Density of crystals of space group P3m1: locating a target value

Which of the 14 crystals of space group P3m1 has a density of 2.809 g/cm³, within 0.200 g/cm³, is found by calculating candidates in turn with LAK in VASP 6.6.1. The following table lists the mean atomic mass of the candidates, which is known beforehand.

| candidate | mean atomic mass (u) |
|---|---|
| Si2C | 22.73 |
| TiWSiC3 | 49.30 |
| HfSi2C3 | 45.12 |
| SnC | 65.36 |
| AlGaInN3 | 42.26 |
| AlGaAsN | 46.41 |
| Al2GaN3 | 27.62 |
| Al5BP6 | 27.63 |
| Cd6Te3Se2S | 103.94 |
| Al3Sb2As | 66.56 |
| Ga3SbAsP | 72.80 |
| Cd2TeSe | 107.85 |
| Si3SnC4 | 31.38 |
| KLiSO | 23.52 |

The choice is guided by earlier results for crystals of space group P3m1: in these, a higher mean atomic mass mostly comes with a higher density.

1. The search begins with Si3SnC4, which gives 4.385 g/cm³.
2. Too high, so a lower mean atomic mass is chosen: Si2C, at 22.73 u. Result: 2.872 g/cm³.

The tolerance is met, and the search ends with this crystal.